The task is to find the share of Cl replaced by I that brings the formation energy of Rb2HfCl6 (Fm-3m) to −1.4672 eV/atom, within 0.0400 eV/atom. Each run uses SevenNet-0 in SevenNet. Runs are possible at 0, 33.3, 50, 83.3 and 100 % only.

The initial setting is 33.3 %, and the result is −1.8392 eV/atom. Too low so far. Since one run cannot show the direction, the search tries 50 % next, which gives −1.7244 eV/atom.

A straight line through the last two runs reaches the target at about 87 %. The nearest available setting is 83.3 %, and it gives −1.4886 eV/atom. This meets the target of −1.4672 eV/atom within the tolerance, so no further run follows.